For HfTiN (Pmn2_1), the strain along [010] under uniaxial stress is sought that gives a volume per atom of 13.976 Å³, with a tolerance of 0.007 Å³. All runs use PET-OMat-S in UPET. The protocol allows calculations at -1.6, -0.8, 0, +0.8 and +1.6 % and at no intermediate or further settings.

First setting: 0 %. Result: 14.013 Å³. At this stage the result is too high, and stretching a crystal usually gives it more volume. Setting -1.6 % is therefore run next. It gives 13.933 Å³. A straight line through the last two runs reaches the target at about -0.74 %. The nearest available setting is -0.8 %, which gives 13.980 Å³. The value is within the tolerance, which ends the search after three runs.